Which of 8 crystals of space group P312 that contain oxygen has a formation energy of -1.878 eV/atom, within 0.080 eV/atom? We calculate the formation energy one candidate at a time with PBE in VASP 6.6.1.

The table below lists the mean nearest-neighbour distance for each candidate, as known from earlier calculations.

| candidate | mean nearest-neighbour distance (Å) |
|---|---|
| BaMoGeO6 | 2.019 |
| LaHfTaO6 | 2.069 |
| LiNiClO6 | 1.768 |
| LuTiSO6 | 1.849 |
| LiPdClO6 | 1.804 |
| HgSbAsO6 | 1.956 |
| SrMoGeO6 | 1.996 |
| LiPtClO6 | 1.843 |

For crystals of space group P312 that contain oxygen, earlier results mostly pair a larger mean nearest-neighbour distance with a lower formation energy. Candidates are picked with this in mind.

1. For LaHfTaO6, the first candidate, the result is -3.341 eV/atom.
2. Too low. Moving to a smaller mean nearest-neighbour distance, we try HgSbAsO6 (1.956 Å) and get -1.066 eV/atom.
3. The linear estimate from the last two results is a mean nearest-neighbour distance of about 1.996 Å. SrMoGeO6, with 1.996 Å, is nearest among those left and gives -2.161 eV/atom.

After three runs, no untried candidate has a mean nearest-neighbour distance between 1.956 Å and 1.996 Å, which is the range where the results and the search rule place the wanted crystal. Closest was SrMoGeO6, with -2.161 eV/atom.